Among 11 crystals that contain oxygen, we seek one with a maximum atomic spin moment of 0.539 μB (within 0.080 μB). Candidates are calculated singly, with PBE in CP2K 2026.2, until one meets this.

The table below lists the density of states near the Fermi level of each candidate, taken from earlier calculations.

```
candidate  structure  DOS within 0.2 eV of the Fermi level (states/eV per atom)
ZrRuPb2O6       Pmm2                                                      0.280
CdCo2O3        I-4m2                                                      0.490
ZrRuPb2O6        R3m                                                      0.290
Ba2NbCoO6     P4/mmm                                                      0.265
VO2         I4_1/amd                                                      0.655
NaNiO2          R-3m                                                      0.540
Ba2SrIrO6      Fm-3m                                                      0.187
Ba2CdOsO6      Fm-3m                                                      0.495
Sr2RhS2O2       Imm2                                                      0.432
YTiO3       P6_3/mmc                                                      0.518
TiTaO4         I-4m2                                                      0.688
```

Earlier results for crystals that contain oxygen show that those with a higher density of states near the Fermi level mostly have a smaller maximum atomic spin moment. This guides the choice of the next candidate.

We start with Ba2SrIrO6. Its maximum atomic spin moment is 1.515 μB.

That is too high, so the next candidate is a crystal with a higher density of states near the Fermi level: Sr2RhS2O2, whose density of states near the Fermi level is 0.432 states/eV per atom. It gives 0.459 μB.

That matches the target, 0.539 μB, and the search ends here.